The question here is which of 16 crystals of three elements has a band gap of 4.25 eV, within 0.20 eV. The band gap is calculated one candidate at a time with HISS+SOC in the unnamed plane-wave code. The geometries were taken from an earlier relaxation with HSE06. For all candidates, the mean atomic mass is known in advance. The values are as follows.

```
candidate  structure  mean atomic mass (u)
BaTiO3          Amm2                 46.64
NbGaO4          P2/c                 37.77
GaInO3      P6_3/mmc                 46.51
BaNiF6          R-3m                 38.75
Lu2SnTe        I-42d                149.06
Mg2SbN3       Cmc2_1                 35.40
ScInSe2          R3m                 79.43
GaAlSb2        I-42d                 85.06
TaGaO4          P2/c                 52.44
Ca2PtO4         Pbam                 48.46
InBiO3           R3c                 74.36
BiVO4       I4_1/amd                 53.99
Ba4P2O          Cmce                 89.61
Bi2SeO6         Ccce                 65.88
ScGaO3      P6_3/mmc                 32.54
CdSnO3           R3c                 55.82
```

For crystals of three elements, previous results indicate that the band gap is mostly smaller where the mean atomic mass is higher. This trend is used to choose candidates.

The first candidate is BaNiF6, and its band gap comes out as 5.05 eV. Since the value is too high, the next candidate is TaGaO4, with a higher mean atomic mass of 52.44 u. Its result is 6.06 eV. The result for TaGaO4 moved away from the target, against the rule of thumb. The mean atomic mass is evidently not all that counts, and the search continues. To bring the value down, we go to a higher mean atomic mass. The candidate ScInSe2, at 79.43 u, gives 0.68 eV. From a linear estimate through the last two results, the target lies near a mean atomic mass of 61.52 u. The closest remaining candidate is Bi2SeO6, at 65.88 u, which gives 3.55 eV. Following a straight line through the last two results, the target should lie near a mean atomic mass of 62.58 u. The closest remaining candidate, CdSnO3 at 55.82 u, gives 3.56 eV. The result lies below the target. We therefore move to a lower mean atomic mass and calculate BiVO4 (53.99 u), which yields 4.05 eV. The search is complete after six runs, with this crystal as the result.